Task: find the strain along [1-100] under uniaxial stress at which TaW2MoN4 (P3m1) has a mean nearest-neighbour distance of 2.151 Å, give or take 0.002 Å. Each run uses PBE in CP2K. Calculations can be run at -3.6, -2.4, -1.2 and 0 %, and at no other setting.

A first calculation at 0 % gives 2.171 Å. The current value is too high. It is known that stretching a crystal usually moves its atoms apart. This points towards -2.4 %, which gives 2.154 Å. The change was in the right direction but too small. At -3.6 %, further along, we get 2.145 Å. We stop here with no setting found. Between the neighbours -3.6 % and -2.4 %, the results straddle 2.151 Å. Neither is within the tolerance. -2.4 % is nearest, giving 2.154 Å. A straight line through both results hits the target at around -2.8 %.